Here I look among 11 crystals that contain nitrogen for one with a longitudinal speed of sound of 9.086 km/s within 0.100 km/s, calculating each candidate in turn with HSE06 in the unnamed plane-wave code.

Earlier calculations give the volume per atom of each candidate, as listed below.

| candidate | structure | volume per atom (Å³) |
|---|---|---|
| MgHfN2 | P3m1 | 12.4 |
| TaW2N3 | R32 | 10.2 |
| Mg2Sc6N | Fm-3m | 21.2 |
| VMo2N3 | R32 | 9.3 |
| Hf2AlN | R-3m | 15.7 |
| HfTi3CN3 | Pm-3m | 10.1 |
| NbVN2 | P3m1 | 11.6 |
| AgAsN2 | I-42d | 12.7 |
| Y3CdN | Pm-3m | 22.5 |
| ZrTaN2 | Pmma | 11.1 |
| SiGe4SnN8 | Pm | 12.6 |

In earlier results for crystals that contain nitrogen, the longitudinal speed of sound is mostly lower when the volume per atom is larger. This tells me which candidate to try. I start with MgHfN2, whose longitudinal speed of sound comes out as 6.096 km/s. Since that falls short, I pick VMo2N3, with the smaller volume per atom of 9.3 Å³. Its result is 9.138 km/s. This is the crystal I was looking for, found after two runs.